The question is which of 13 crystals that contain lithium has a formation energy of -0.5879 eV/atom, within 0.0900 eV/atom. I calculate the formation energy for one candidate at a time with PBEsol in VASP 6.6.1. Known values of the mean nearest-neighbour distance, from earlier calculations, for each candidate:

```
candidate       structure  mean nearest-neighbour distance (Å)
Li2GeSnN2O2            Pc                                 1.87
LiTlSe2             I-42d                                 2.56
LiYS2                R-3m                                 2.69
Li2VO2               C2/m                                 1.91
LiSmO2           P6_3/mmc                                 1.92
Cs3RbLi2In2I12        R3m                                 3.11
Li4MgCdO4            C2/m                                 1.97
Li3Zn              I4/mmm                                 2.79
LiPd2Sn2           P4/nmm                                 2.73
LiNb2AlO6            Pmm2                                 1.85
Li2NbSbO6            P4/m                                 2.04
LiTaGeO5             C2/c                                 1.83
Li2CdGe           Heusler                                 2.75
```

Guide for the search: among crystals that contain lithium, earlier results show that a larger mean nearest-neighbour distance mostly comes with a higher formation energy. I start with LiSmO2. Its formation energy comes out as -2.6203 eV/atom. The last value is too low. I continue with Li3Zn, whose mean nearest-neighbour distance of 2.79 Å is larger, and get -0.0781 eV/atom. Linear estimate from the last two results: the target at a mean nearest-neighbour distance near 2.62 Å. The closest remaining candidate is LiTlSe2, with 2.56 Å, and it yields -0.5889 eV/atom. This crystal is the one I was looking for, so the search ends here.